The question: at which strain along [0001] under uniaxial stress does the transverse strain of ZnTe (P6_3mc) reach 0.17 %, within 0.03 %? We answer it with Stillinger-Weber calculations in LAMMPS 22 Jul 2025. Only -1, -0.5, +0.5 and +1 % can be used as settings.

The first run is at +0.5 %. It gives -0.15 %. The current result is too low. We know that a crystal that is stretched in one direction usually shrinks across it. So we move to -1 %. The result there is 0.30 %.

A straight line through the last two runs reaches the target at about -0.57 %. The nearest available setting is -0.5 %. It gives 0.15 %. The result lies within the tolerance, so the search is over.